The biaxial strain in its plane is sought at which the film height of HfBiCl (single layer) reaches 4.133 Å, within 0.006 Å. This is answered by calculations with PBE in GPAW 26.7.0. No settings other than 0, +1, +2 and +3 % can be used for the runs.

The starting point is 0 %. There, 4.248 Å is found. Too high a value was returned by the first run. That run had been made at an extreme setting. For this reason the remaining candidates all lie on one side, and +2 % is taken next. The result is 4.171 Å. The last two runs are joined by a straight line. It meets the target at about +3.0 %. At +3 %, the nearest setting, 4.132 Å is found. The target of 4.133 Å is therefore reached within the tolerance. The search stops here.